This section determines the biaxial strain in the (0001) plane for which the minimum direct gap of Tl2SnAs2S6 (P-3) is 2.409 eV within 0.040 eV. All runs use GLLB-SC in GPAW. Structural relaxation had been carried out beforehand with r2SCAN. Runs are available at -2.4, -1.2, 0, +1.2 and +2.4 % and at no intermediate or further settings.

The first run, at 0 %, gives 2.077 eV. Too low a value was obtained. With only one run the direction is unknown, so a second one is done at +2.4 %. It gives 1.639 eV. The value moved away from the target. The next run is therefore at -1.2 %, on the opposite side, and gives 2.251 eV. From the last two runs, a linear estimate gives roughly -2.1 %. The next run is therefore at -2.4 %, the nearest possible setting, and gives 2.386 eV. This is sufficiently close to the target of 2.409 eV, so the search ends after four runs.